Which of 8 crystals of space group P6_3mc has an effective electron mass of 0.10 mₑ, within 0.01 mₑ? We calculate the effective electron mass one candidate at a time with PBE in SIESTA 5.4.2.

Here is the minimum direct gap of each candidate, taken from earlier calculations.

| candidate | minimum direct gap (eV) |
|---|---|
| Si2GeC3 | 3.231 |
| PH4F | 5.968 |
| Zn3Te2Se | 0.812 |
| BaGeO3 | 3.012 |
| BaIn2SbP | 0.424 |
| Mg3Te2Se | 2.002 |
| CdPbSeS | 1.270 |
| H4NF | 6.381 |

In crystals of space group P6_3mc, a larger effective electron mass mostly goes with a larger minimum direct gap, according to earlier results. This guides the search. First candidate: PH4F, with 0.51 mₑ. This is too high, so we pick a crystal with a smaller minimum direct gap: Zn3Te2Se, at 0.812 eV. It gives 0.10 mₑ. That is the crystal we were after. The search ends.